Calculations with PBE in VASP are used to find out at which biaxial strain in the (001) plane the in-plane stress of Zr4HfTi3Si8 (Pm) equals −2.261 GPa, to within 0.500 GPa. Runs are available only at the following settings: -1.5, -0.75, +0.75 and +1.5 %.

The first run, at −1.5 %, gives −4.952 GPa.

Because more stretching needs more tensile stress, and the value so far is too low, the workflow moves to +0.75 %. This run gives 2.189 GPa.

From the last two runs, a linear estimate puts the target at about −0.65 %. The run is made at −0.75 %, the nearest available setting, and gives −2.384 GPa.

This value matches −2.261 GPa within the tolerance, which ends the search.

The table below lists every run described above, in the order in which it was made.

```
strain (%)  in-plane stress (GPa)
−1.5                       −4.952
0.75                        2.189
−0.75                      −2.384
```